Among 9 crystals that contain gallium, one with a band gap of 3.71 eV within 0.10 eV is sought. Each candidate is calculated separately using LDA in the unnamed code.

The mean atomic mass of each candidate is already known and is listed below.

```
candidate  structure  mean atomic mass (u)
Ga2O3           C2/m                    37
GaIn15O24        R-3                    54
GaAl3N4           Pm                    26
GaSe             R3m                    74
GaAs          P4/mmm                    72
Ga2Se3          Imm2                    75
GaSb3         I4/mmm                   109
GaInAs2          R3m                    84
GaNi       CsCl type                    64
```

Among crystals that contain gallium, a higher mean atomic mass has mostly gone together with a smaller band gap in earlier results, and the choice was made accordingly.

For the first candidate, GaSb3, the result is 0.00 eV.

The value is under the target. Next is Ga2O3, whose mean atomic mass is lower, at 37 u. The result is 2.52 eV.

Because the result is too low, GaAl3N4 is calculated next, as its mean atomic mass of 26 u is lower. It gives 3.77 eV.

The result matches the target of 3.71 eV, so this is the crystal sought. The search took three runs.